Matching a set lattice parameter c for AlGaIn2Sb4 (Cm) by varying the share of Sb replaced by As

To find the share of Sb replaced by As giving AlGaIn2Sb4 (Cm) a lattice parameter c of 7.46 Å (tolerance 0.03 Å), a series of PBE calculations was carried out in VASP. Calculations are available only at 0, 25, 50, 75 and 100 %.

A first run at 25 % yields 7.74 Å. As the result is too high and the direction is not yet known, a further run is made at 75 %. This gives 7.45 Å. The run at 75 % gives 7.45 Å, which meets the target of 7.46 Å. This took two runs in all. An interpolation between the runs puts the point of exactly 7.46 Å at roughly 73.3 %.